The aim of this search is to find the biaxial strain in the (010) plane at which the density of Ni2PdPtSi4 (Pm) reaches 7.90 g/cm³, within 0.01 g/cm³. The question is answered with RPBE calculations in SIESTA. Only the settings -3.6, -2.4, -1.2 and 0 % are available for the runs.

The search begins at -3.6 %, where the result is 8.03 g/cm³.

So far the value is too high. Since stretching a crystal usually lowers its density, the next setting should lie on the side that corrects this, and -1.2 % was chosen. It gave 7.90 g/cm³. With this result the target of 7.90 g/cm³ is met within the tolerance, and the search ends.